I want to find the biaxial strain in the (001) plane at which the in-plane stress of ScNi2 (cubic Laves) reaches −1.999 GPa, within 0.200 GPa, using PBE calculations in the unnamed code. Runs are possible at -1, -0.5, +0.5 and +1 % and at no other setting.

Run 1 at −0.5 %: −0.993 GPa. Result is too high. From physics, more stretching needs more tensile stress. Next I ran −1 %, and it gave −2.051 GPa. Good enough: the result is within tolerance, and I made two runs in total. Between the runs, an interpolation puts exactly −1.999 GPa at about −0.975 %.